We look for the biaxial strain in the (001) plane that gives Hf2Ge (I4/mcm) a mean nearest-neighbour distance of 2.765 Å, within 0.002 Å, using PBEsol calculations in the unnamed code. The available runs cover -2.4, -1.2, 0, +1.2 and +2.4 % and nothing in between.

The first run, at 0 %, gives 2.743 Å. The value so far is too low. Since stretching a crystal usually moves its atoms apart, the next setting to try is +1.2 %, which gives 2.753 Å. The last two results, joined by a straight line, suggest about +2.6 %. At +2.4 %, the nearest setting on offer, the value is 2.764 Å. With the target reached within the tolerance, no further runs are needed. In total the search took three runs.